### Which pressure gives the wanted density for Ca5Ga2As6 (Pbam)

Target: a density of 4.39 g/cm³ for Ca5Ga2As6 (Pbam), within 0.01 g/cm³. The setting to vary is the pressure. All runs use PBEsol in GPAW. Only 0, 0.5, 1 and 2 GPa can be used. Other settings are not available for runs.

A first calculation at 0 GPa gives 4.31 g/cm³. The value so far is too low. It is known that pressure raises the density. The next setting is therefore 0.5 GPa. It gives 4.35 g/cm³.

The last two runs suggest, on a straight line, a setting of about 1.00 GPa. The nearest available one is 1 GPa. At 1 GPa, the value is 4.38 g/cm³. This is within the tolerance. The search ends.